# Which biaxial strain in the (100) plane brings W3Mo2N5 (Cm) to the target density?

Using PBEsol in the unnamed code, we look for the biaxial strain in the (100) plane at which W3Mo2N5 (Cm) has a density of 13.35 g/cm³, give or take 0.01 g/cm³. We can only run the calculation at -1, -0.5, 0, +0.5 and +1 %.

The starting point is 0 %, with a result of 13.50 g/cm³. With the value too high at this point, the physics helps: stretching a crystal usually lowers its density. Following that, the next setting is +0.5 %, which gave 13.42 g/cm³.

The linear estimate from the last two runs is about +0.94 %. The nearest setting we can use is +1 %, and it gives 13.35 g/cm³. That is within the tolerance, so the search stops here.